The aim was to identify, among 8 crystals of space group I-42m, a crystal whose minimum direct gap is 1.69 eV to within 0.10 eV, with each candidate calculated in turn by LDA in SIESTA. All calculations were carried out on structures that had been relaxed beforehand using PBEsol.

The table below gives the known mean atomic mass for all candidates.

```
candidate	mean atomic mass (u)
Zr3HfO8	48.3
CdCu2SiTe4	97.2
Zr3HfSe8	90.3
CaLi2SiO4	18.3
GeSn3O8	46.4
Al2GaBN4	23.8
SrCaPb2O6	63.8
Zr3HfS8	59.1
```

Among crystals of space group I-42m, a higher mean atomic mass has mostly gone with a smaller minimum direct gap in earlier results, and the choice of candidates is guided by this.

The search starts with SrCaPb2O6, which yields a minimum direct gap of 0.27 eV. With the result below the target, we turned to GeSn3O8, whose mean atomic mass of 46.4 u is lower, and found 0.89 eV. On a linear estimate from the two most recent results, the target corresponds to a mean atomic mass near 23.9 u. The closest remaining candidate is Al2GaBN4, at 23.8 u. Its result is 3.04 eV. The search therefore concludes without finding a suitable crystal. According to the guiding rule and the values obtained so far, the mean atomic mass of the wanted crystal should lie between 23.8 u and 46.4 u, but every untried candidate lies outside this window. The nearest value, 0.89 eV, was found for GeSn3O8.